For BaSrTi2O6 (P4/mmm), the shear strain between [110] and [001] was varied to bring the minimum direct gap to 1.658 eV, within 0.008 eV. Each run was a PBEsol calculation in GPAW. The crystal structures used here had been relaxed beforehand with PBE. We were able to run the calculations at 0, +2.25, +4.5 and +6.75 % and at no other settings.

A first run was made at 0 %. It gave 1.823 eV.

With the first result too high at the outermost setting, only one direction was left to search. I then ran +2.25 %, and it gave 1.786 eV.

The direction was right but the step was too small. A run further on, at +4.5 %, gave 1.745 eV.

Since the last step moved toward the target without reaching it, the next run was made further on, at +6.75 %, and gave 1.655 eV.

This was within the tolerance of the target, so the search ended.

From an interpolation between the runs, exactly 1.658 eV would be reached at about +6.68 %.